Goal: a volume per atom of 13.438 Å³, to within 0.100 Å³. The candidates are 12 crystals that contain nickel. r2SCAN calculations in VASP are run for one at a time.

Known beforehand is the mean atomic mass of each candidate:

```
candidate        structure  mean atomic mass (u)
NiMo                  Pmma                    77
Al4Ni2CuIr            Pmm2                    60
Fe3Ni7PdPt            Pmmm                    73
Hf4Ni7Ge6            Im-3m                    92
CoNiSi2               P2_1                    43
Ni2AuSn              F-43m                   108
CoNi2Cu3Sn2             Pm                    76
Ni2Pd2Pt2Si3          Amm2                    89
NiSi                P4/mmm                    43
VNiSi         half-Heusler                    46
Fe2Ni9Pt              Cmmm                    70
Ni3Cu3Sn2               Pm                    76
```

For crystals that contain nickel, earlier results help. When the mean atomic mass is higher, the volume per atom is mostly larger as well. The choice follows this trend.

We start with Al4Ni2CuIr. The result is 12.497 Å³.

Too low. We move to a higher mean atomic mass and pick CoNi2Cu3Sn2 (76 u). The result is 13.115 Å³.

By a straight line through the last two points, the target needs a mean atomic mass near 84 u. Ni2Pd2Pt2Si3 is closest, at 89 u, and gives 13.500 Å³.

It meets the tolerance. This crystal is the answer, found after three runs.